Among 16 crystals that contain gallium, one with a band gap of 1.194 eV within 0.060 eV is sought. Candidates are calculated one after the other with r2SCAN+D3(BJ) using GPAW.

The table below gives the mean atomic mass of the candidates, known before the search begins.

| candidate | structure | mean atomic mass (u) |
|---|---|---|
| GaTe | NiAs type | 98.66 |
| Ga3In3Se4S2 | Cm | 77.80 |
| Ga3InTe2SeS | Cm | 86.28 |
| GaBP2 | P-4m2 | 35.62 |
| Li4AlGa3C4 | P-43m | 26.00 |
| Ga4Te3Se | Pm | 92.58 |
| Ga4TeSe2S | Cm | 74.56 |
| GaInS2 | P-6m2 | 62.17 |
| SrGaSiH | P3m1 | 46.61 |
| GaTlS2 | P3m1 | 84.56 |
| Ga3AlN4 | P3m1 | 36.52 |
| Ga5In3Te3Se5 | P3m1 | 91.92 |
| GaSe | R-3m | 74.35 |
| GaSbTeSe2 | C2/m | 95.41 |
| GaP | R-3m | 50.35 |
| GaIn3S4 | P3m1 | 67.80 |

Among crystals that contain gallium, a higher mean atomic mass has generally been found to accompany a smaller band gap in earlier results. The selection of candidates is guided accordingly.

The search begins with Ga4TeSe2S, for which the calculation gives 1.278 eV.

This value is too high, so a crystal with a higher mean atomic mass is considered next: Ga3In3Se4S2, whose mean atomic mass is 77.80 u. It gives 1.174 eV.

The result matches the target of 1.194 eV within the tolerance, so this crystal is identified as the one sought.